**Selection of a crystal by volume per atom among crystals of space group I4mm that contain palladium**

Target: a volume per atom of 19.8 Å³, within 0.4 Å³. Candidates: 13 crystals of space group I4mm that contain palladium. Method: PBEsol in VASP, one candidate per run.

For all candidates the mean atomic mass is available in advance:

<table>
<tr><th>candidate</th><th>mean atomic mass (u)</th></tr>
<tr><td>Al4CoNiPd2</td><td>54.8</td></tr>
<tr><td>SrPd2SbAs</td><td>99.4</td></tr>
<tr><td>Ba4Pd8Sb4P3N</td><td>99.7</td></tr>
<tr><td>CoNiPd</td><td>74.7</td></tr>
<tr><td>HfVNi4Pd2Ge4</td><td>80.6</td></tr>
<tr><td>SrPd2BiAs</td><td>116.9</td></tr>
<tr><td>YNbPd</td><td>96.1</td></tr>
<tr><td>SrPd2AsP</td><td>81.3</td></tr>
<tr><td>MnCoPd</td><td>73.4</td></tr>
<tr><td>CoPdPt2Si2Ge2</td><td>94.6</td></tr>
<tr><td>Ni4Pd3SiGe4</td><td>72.7</td></tr>
<tr><td>Pd3W2MoSi3</td><td>96.3</td></tr>
<tr><td>MnFe2CoNi6Pd6</td><td>76.0</td></tr>
</table>

Earlier results show that volumes per atom of crystals of space group I4mm that contain palladium mostly rise with their mean atomic masses. The choice of candidates follows this. The search starts with Al4CoNiPd2, which gives 12.9 Å³. Since the value is below the target, SrPd2AsP is chosen next for its higher mean atomic mass of 81.3 u. It yields 18.3 Å³. Fitting a straight line to the last two points, the target corresponds to a mean atomic mass near 88.7 u. CoPdPt2Si2Ge2, at 94.6 u, is the nearest candidate left and yields 14.1 Å³. For CoPdPt2Si2Ge2, the value shifted in the wrong direction. The mean atomic mass therefore does not determine the result alone, and further candidates are needed. Since the value is below the target, SrPd2BiAs is chosen next for its higher mean atomic mass of 116.9 u. It yields 22.4 Å³. Too high. Moving to a lower mean atomic mass, the next run is SrPd2SbAs (mean atomic mass 99.4 u), with a result of 21.3 Å³. Since the value is above the target, YNbPd is chosen next for its lower mean atomic mass of 96.1 u. It yields 20.0 Å³. This is the required crystal. The search is complete after six runs.